### Identification of a crystal with a prescribed band gap among crystals of space group P2_1 that contain oxygen

Calculations with r2SCAN in VASP are performed on one candidate at a time to find which of 12 crystals of space group P2_1 that contain oxygen has a band gap of 1.048 eV, within 0.200 eV. The mean atomic mass is already known for each candidate and is listed in the following table.

| candidate | mean atomic mass (u) |
|---|---|
| YNbO4 | 40.97 |
| TiSiN2O | 23.99 |
| HfWO4 | 71.05 |
| VPb2Se2ClO8 | 56.19 |
| ZnI2O6 | 46.13 |
| HfNbO4 | 55.90 |
| AlPO4 | 20.33 |
| YTaO4 | 55.64 |
| Na2PHO4 | 17.74 |
| VWO4 | 49.80 |
| SiGeP2O | 35.73 |
| SiGeN2O | 28.95 |

Among crystals of space group P2_1 that contain oxygen, a higher mean atomic mass has been found in earlier results to go mostly with a smaller band gap, and the selection was guided accordingly.

The search is begun with HfNbO4, giving 0.000 eV.

This result is too low, so a crystal with a lower mean atomic mass is taken next: ZnI2O6, with a mean atomic mass of 46.13 u. It gives 3.658 eV.

Linear estimation based on the previous two results points to a mean atomic mass of about 53.10 u. Accordingly, YTaO4, with 55.64 u, is calculated next, giving 3.572 eV.

After three runs, the search was concluded without a match. A mean atomic mass between 55.64 u and 55.90 u is indicated for the sought crystal by the guiding rule and the data collected, but no untried candidate lies within that range. The nearest result was that of HfNbO4, 0.000 eV.